Calculations with PBEsol in VASP are used to determine the pressure at which the maximum zone-centre phonon frequency without LO shift of LiI (rock salt) equals 197.58 cm⁻¹, within 5.00 cm⁻¹. Calculations are available only at the following settings: 0, 1.5, 3 and 6 GPa.

Starting at 0 GPa, the calculation returns 161.36 cm⁻¹. The first run used the extreme setting at one end of the available range, and its value was already too low. Only settings on one side of it could therefore raise the value, and the next run used 1.5 GPa, which gave 194.58 cm⁻¹. This meets the target within the tolerance. In total, two runs were needed.